### Finding the pressure that gives SrSiSb (R3) a chosen density

This search looks for the pressure at which the density of SrSiSb (R3) equals 4.61 g/cm³, to within 0.01 g/cm³. All runs are done with PBEsol in the unnamed plane-wave code. A run can be set up at 0, 0.5, 1 and 1.5 GPa, but not at any other setting.

The first run, at 0 GPa, gives 4.52 g/cm³. The current result is too low, and pressure raises the density. The search therefore continues with 1 GPa, which gives 4.63 g/cm³. The results at 0 GPa and 1 GPa bracket the target. The next run is at 0.5 GPa, in between, and gives 4.57 g/cm³. The target of 4.61 g/cm³ lies between the results for 0.5 GPa and 1 GPa, which are neighbouring settings. Neither result is within the tolerance. The closer one is 1 GPa, with 4.63 g/cm³. A straight line between the two results reaches the target at about 0.83 GPa.